For TaIrGe (half-Heusler), the strain normal to the plane should reach 1.889 %, within 0.200 %. The task is to find the biaxial strain in the (110) plane at which this happens. Each run is an r2SCAN calculation in the unnamed code. Results can be computed for -2, -1, +1 and +2 %, but not for any other setting.

A first run is made at -1 %. It gives 0.884 %. So far the result is too low. Since a crystal that is stretched in a plane usually gets thinner across it, the next setting should be -2 %. The run with -2 % gives 1.758 %. This value is close enough to 1.889 %. No further runs are needed.